## Identifying a crystal with a chosen Debye temperature among crystals of space group Cm

Using SevenNet-0 in SevenNet, we calculate the Debye temperature of 15 crystals of space group Cm in sequence until one reaches 518.33 K within 10.00 K. Previous calculations provide the following values of volume per atom for the candidates:

\begin{tabular}{lr}
\hline
candidate & volume per atom (Å³) \\
\hline
MgCd4HgSe3S3 & 27.71 \\
CuAg2SeC3S2N3 & 22.15 \\
Mg2Zn3CdO6 & 13.05 \\
Al2In3As5 & 27.01 \\
Mg2ZnCd3O6 & 14.49 \\
LaLu5Al2O12 & 12.91 \\
YSc4AlInN7 & 11.75 \\
Mg5Se2S3 & 24.60 \\
Ti2Al3Cu & 15.29 \\
CaMg2CdSe4 & 29.77 \\
MgZnCd3O5 & 15.01 \\
MgCd4HgSeS5 & 26.50 \\
YSc2In2N5 & 12.80 \\
MgCd4O5 & 16.00 \\
Ga2InSb3 & 32.20 \\
\hline
\end{tabular}

The choice of the next candidate follows a trend seen in earlier results for crystals of space group Cm: a larger volume per atom mostly accompanies a lower Debye temperature.

The search begins with MgCd4O5. Its calculated Debye temperature is 266.70 K.

Too low: the next candidate needs a smaller volume per atom. YSc4AlInN7, at 11.75 Å³, yields 643.88 K.

A linear estimate from the last two results places the target near a volume per atom of 13.16 Å³. The closest remaining candidate, Mg2Zn3CdO6 at 13.05 Å³, yields 394.25 K.

Drawing a straight line through the last two results suggests a volume per atom near 12.40 Å³. The nearest remaining candidate is YSc2In2N5 (12.80 Å³), giving 512.66 K.

After four runs, this crystal is identified as the one sought.